Target: a formation energy of 0.275 eV/atom, within 0.020 eV/atom. Candidates: 12 crystals of space group P3m1 that contain carbon. Method: rev-vdW-DF2 in Quantum ESPRESSO 7.5, one candidate at a time.

For all candidates, the mean atomic mass is known in advance:

| candidate | mean atomic mass (u) |
|---|---|
| Ta4Ge3Pb4C5 | 114.4 |
| NbSi5Ge3C3 | 40.6 |
| Si7GeC4 | 26.4 |
| Si7SnC4 | 30.3 |
| GeSn4C3 | 72.9 |
| Si7PbC4 | 37.7 |
| SnPbSeC | 104.2 |
| Zr3Ge2Sn3C4 | 68.6 |
| Si3Sn2Pb2C3 | 77.2 |
| TaSnPbC | 129.7 |
| NbSiSnC | 62.9 |
| Ti5Ge3Sn3C5 | 54.6 |

The choice follows a trend seen in earlier results for crystals of space group P3m1 that contain carbon. When the mean atomic mass is higher, the formation energy is mostly higher too.

1. First we calculate TaSnPbC. The formation energy is 0.573 eV/atom.
2. The result is above the target. Next is Si3Sn2Pb2C3, whose mean atomic mass is lower, at 77.2 u. It gives 0.363 eV/atom.
3. By a straight line through the last two points, the target lies at a mean atomic mass near 55.2 u. We pick Ti5Ge3Sn3C5, with 54.6 u. It gives 0.274 eV/atom.

This is the one that was looked for. The search stops after three runs.